The target is a mean nearest-neighbour distance of 2.69 Å, within 0.02 Å, among 12 crystals that contain iron. Calculations with PW91 in SIESTA 5.4.2 were done for one candidate at a time.

The mean atomic mass of each candidate is already known and is listed in the table below.

```
candidate           mean atomic mass (u)
CrFeNiCu (P4mm)                    57.52
Sr3CdFe2O6 (C2/m)                  48.58
MnFePt2 (Pmmm)                    125.24
MnFe3 (Pmm2)                       55.62
FePt3 (Cu3Au type)                160.27
FeCo3 (Cu3Au type)                 58.16
FePd (R-3m)                        81.13
MnFe2 (Fmmm)                       55.54
InFeO3 (P6_3/mmc)                  43.73
FeCoNiPt (Pmmm)                    92.14
FeNi3 (Cmmm)                       57.98
FeNi (CsCl type)                   57.27
```

In earlier results for crystals that contain iron, the mean atomic mass and the mean nearest-neighbour distance mostly rise together, with a higher mean atomic mass going with a larger mean nearest-neighbour distance, and this guided the choice. I began with InFeO3, which gives 2.03 Å. The result falls short of the target, so MnFePt2 was chosen for its higher mean atomic mass (125.24 u). It gives 2.69 Å. The result is within the tolerance of the target, which means this is the crystal being looked for. The search took two runs.